Target: a change in volume per atom of −7.40 % for SnGeSiC (P3m1), within 0.40 %. The setting varied is pressure, and each run is carried out with PBEsol in VASP 6.6.1. The workflow supports runs at the following settings only: 4, 8, 12 and 16 GPa.

The search begins with a run at 16 GPa. The result is −12.87 %.

With the first run at the limit of the range giving too low a value, the remaining settings all lie on one side of it. Of these, 12 GPa is taken next. The result is −11.32 %.

Drawing a straight line through the two most recent points suggests about 1.9 GPa. The closest setting that can be used is 4 GPa, yielding −4.04 %.

The last two runs, joined by a straight line, point to about 7.7 GPa. Running at the nearest available setting, 8 GPa, gives −7.33 %.

With this value inside the tolerance, the workflow finishes.